## Search over pressure for a target lattice parameter a of WMoSe4 (P-3m1)

At which pressure does the lattice parameter a of WMoSe4 (P-3m1) reach 3.27 Å, within 0.01 Å? Calculations with rev-vdW-DF2 in VASP 6.6.1 are used to find it. The choice of setting is restricted to 0, 1.5, 3 and 6 GPa.

A first calculation at 0 GPa yields 3.30 Å. Pressure usually shortens the lattice parameters. With the value too high, 3 GPa is the next setting, and it yields 3.27 Å. That meets the target of 3.27 Å. Search complete.